**Looking for the biaxial strain in the (010) plane that gives CrCoPt2O4 (P-1) the wanted mean nearest-neighbour distance**

We want the mean nearest-neighbour distance of CrCoPt2O4 (P-1) at 1.9415 Å, within 0.0020 Å, and need the biaxial strain in the (010) plane that gets us there. Method: PBEsol, program: the unnamed code. The available settings are limited to 0, +0.8, +1.6 and +2.4 %, and the answer must be sought among these.

At +2.4 % the first run comes out at 1.9529 Å. The value so far is too high. Since stretching a crystal usually moves its atoms apart, the next run uses +1.6 %, which gives 1.9455 Å. From a straight line through the two latest results, the target should be near +1.17 %. At +0.8 %, the closest option, the result is 1.9380 Å. The target of 1.9415 Å falls between the results for +0.8 % and +1.6 %, two neighbouring settings, but neither is within the tolerance. The closest is +0.8 %, at 1.9380 Å. A straight line between the two results reaches 1.9415 Å at about +1.17 %.

For the record, every run described so far is listed below in the order it was done.

```
strain (%),mean nearest-neighbour distance (Å)
2.4,1.9529
1.6,1.9455
0.8,1.9380
```